Screening crystals that contain germanium by effective electron mass

We search 14 crystals that contain germanium for an effective electron mass of 1.300 mₑ, with a tolerance of 0.040 mₑ. Candidates are calculated one by one using SCAN in VASP. All structures had been relaxed beforehand with PBEsol. The table below lists the band gap of each candidate from earlier calculations.

```
candidate           band gap (eV)
GeSnO4 (P6_3)                3.00
Si2GeSnO8 (P1)               3.77
Si2Ge3SnN8 (Imm2)            2.53
ZrGeO4 (P4/nbm)              4.13
TiGe2O6 (C2)                 4.53
Hf2GeSnO8 (Cmmm)             2.54
V4Co4Si3Ge (P-43m)           0.84
Zn4SiGe2SnN8 (P1)            2.02
MgGeN2 (P3m1)                0.45
SiGe2SnO8 (Imm2)             2.34
SrGeCO (P3m1)                1.14
HfGeO4 (P-4m2)               1.46
Si5GeSn2 (Cmm2)              0.38
Si2GeSnO8 (Pmmm)             2.95
```

For crystals that contain germanium, earlier results link a larger band gap to a larger effective electron mass in most cases. The choice of candidates follows this rule.

The search begins with Si2Ge3SnN8, which gives 0.242 mₑ. The result falls short of the target. We pick a crystal with a larger band gap, TiGe2O6 at 4.53 eV, and obtain 1.323 mₑ. The result matches the target of 1.300 mₑ, so this is the crystal sought. The search ends after two runs.